We look for the strain along [11-20] under uniaxial stress that gives TaNb6C7 (R-3m) a density of 8.57 g/cm³, to within 0.01 g/cm³. Each run is a PBE calculation in the unnamed plane-wave code. The choice of settings is fixed. Calculations can be done at 0, +1, +2 and +3 %, and at no other values.

First try: 0 %. This gives 8.66 g/cm³.

Here the result is too high. It is known that stretching a crystal usually lowers its density. Following this, we try +2 %. It yields 8.57 g/cm³.

It meets the tolerance. In total the search took two runs.